Find one of 11 crystals of four elements whose maximum zone-centre phonon frequency without LO shift is 379.8 cm⁻¹, within 20.0 cm⁻¹. You compute the candidates one after another using PET-MAD-S 1.6+D3(BJ) in UPET. The table below lists the bulk modulus of each candidate, taken from earlier calculations.

```
candidate           bulk modulus (GPa)
YGaIn2N4 (Cm)                   137.27
YSc2AlN4 (R3m)                  196.51
Bi6Te3Se4S2 (P-1)                33.92
TiSn2Se2S4 (P3m1)                39.61
Ga7InTe3Se5 (P3m1)               29.28
Cd3Hg2SeS4 (I-4m2)               58.26
ZnAlInS4 (I-4)                   48.08
ScBiTe2Se (R3m)                  38.02
Cd4Hg2TeS5 (P3m1)                56.38
SiSnSe3S (P3m1)                  37.01
Al4GaAsP4 (R3m)                  79.43
```

Past results for crystals of four elements guide the search. In these crystals a higher bulk modulus mostly means a higher maximum zone-centre phonon frequency without LO shift. The search begins with ZnAlInS4. The calculation yields a maximum zone-centre phonon frequency without LO shift of 448.9 cm⁻¹. Since the value exceeds the target, Ga7InTe3Se5 comes next, with a lower bulk modulus of 29.28 GPa. It gives 305.8 cm⁻¹. A straight line through the last two results puts the target at a bulk modulus of about 39.00 GPa. Of the candidates left, TiSn2Se2S4 comes nearest with 39.61 GPa, and it gives 370.1 cm⁻¹. That matches the target of 379.8 cm⁻¹, and the search ends after three runs.